**Exercise: choosing among crystals that contain cadmium by transverse speed of sound**

Among 12 crystals that contain cadmium, we seek a transverse speed of sound of 1.407 km/s, within 0.040 km/s. Each trial is one PET-OMat-S+D3(BJ) calculation in UPET.

For each candidate, the mean atomic mass is given:

```
candidate           mean atomic mass (u)
Cd2HgTe3 (I-4m2)                  134.70
Cd3PbSe4 (Cm)                     107.54
Cd5HgSeS5 (Cm)                     83.49
Cd5HgTe3Se3 (Cm)                  115.20
Cd2SeS (P-4m2)                     83.96
MgCdSn2As4 (I-4)                   84.23
Cd8Te7Se (Pmm2)                   116.97
MgZn2Cd2Te5 (R3m)                 101.79
Cd4Te3S (Pmm2)                    108.06
Zn3CdTe2Se2 (P3m1)                 90.21
Zn3CdO4 (Pmm2)                     46.57
Cd2Sn2AsP3 (C2)                    78.76
```

Guide: in earlier results for crystals that contain cadmium, the transverse speed of sound is mostly lower where the mean atomic mass is higher.

Calculating MgZn2Cd2Te5 first yields a transverse speed of sound of 1.643 km/s.

Too high, so the next pick has a higher mean atomic mass: Cd5HgTe3Se3, 115.20 u, giving 1.384 km/s.

The search ends here: this crystal is the one sought, after two runs.